At which share of Ga replaced by In does Ga3AsP2 (Cmc2_1) reach an effective hole mass of 0.126 mₑ, to within 0.006 mₑ? This is settled by PBEsol calculations run in VASP. Runs can be done at 16.7, 66.7, 83.3 and 100 % only.

Run 1, at 83.3 %, comes out at 0.097 mₑ. The value lies below the target. Since one run cannot tell which direction helps, a second is made at 16.7 %, with 0.197 mₑ. From the last two runs, a linear estimate gives roughly 64 %. The closest setting that can be run is 66.7 %, and it yields 0.128 mₑ. That is within tolerance, so the search stops here.